# Finding the strain along [010] under uniaxial stress that gives Ni5Pt2IrSi8 (Pm) a wanted volume per atom

At which strain along [010] under uniaxial stress does Ni5Pt2IrSi8 (Pm) have a volume per atom of 12.862 Å³, within 0.004 Å³? We answer this question with PBEsol calculations in the unnamed plane-wave code. The calculations are possible at -1.6, -0.8, 0, +0.8 and +1.6 % and at no other setting.

The first run, at 0 %, gives 12.898 Å³. The current value is too high, and stretching a crystal usually gives it more volume. The next setting is therefore −0.8 %. It returns 12.875 Å³. From a linear estimate based on the last two runs, we expect the target near −1.25 %. We run at −1.6 %, the closest available setting, and obtain 12.854 Å³. Settings −1.6 % and −0.8 % sit next to each other, and their results enclose 12.862 Å³. Neither one is close enough, so the search ends without a match. The nearest result comes from −1.6 % (12.854 Å³). Interpolating linearly between them gives about −1.30 %.